Screening crystals that contain gallium for a chosen band gap

Which of 15 crystals that contain gallium has a band gap of 2.07 eV, within 0.10 eV? To answer this, the band gap was calculated one candidate at a time using LDA in CP2K 2026.2. All calculations were done on structures that had previously been relaxed with r2SCAN. Each candidate is listed below together with its mean atomic mass, which was known in advance.

```
candidate       structure  mean atomic mass (u)
Ga2GeTe4            I-4m2                103.21
GaCu2Ag4Sn           Amm2                 93.38
ScGa3O6                Cm                 35.01
Ga3B2N5             I-4m2                 30.08
YScGa2N4             P4mm                 41.17
Ga3In2N5              R3m                 50.88
Ga4Br7               R-3m                 76.20
ScAl2GaO6            Imm2                 26.46
AlGa2Sb2As           F222                 80.81
Sc5GaN6             P-6m2                 31.55
GaN              wurtzite                 41.87
ScAl2GaO6              R3                 26.46
Ga3In3Sb2As2P2       Pmm2                 84.08
InGaZnO4              R3m                 44.85
Ga3AlN4                Cm                 36.52
```

Among crystals that contain gallium, previous results suggest that when the mean atomic mass is higher, the band gap is mostly smaller, so this relation was used to select candidates.

The first candidate is Ga2GeTe4, whose band gap comes out as 0.00 eV.

Because the last result is too low, Ga4Br7 was taken next, as its mean atomic mass of 76.20 u is lower, and the calculation gives 2.00 eV.

This is close enough to the target of 2.07 eV, so this crystal is the one that was sought, found after two runs.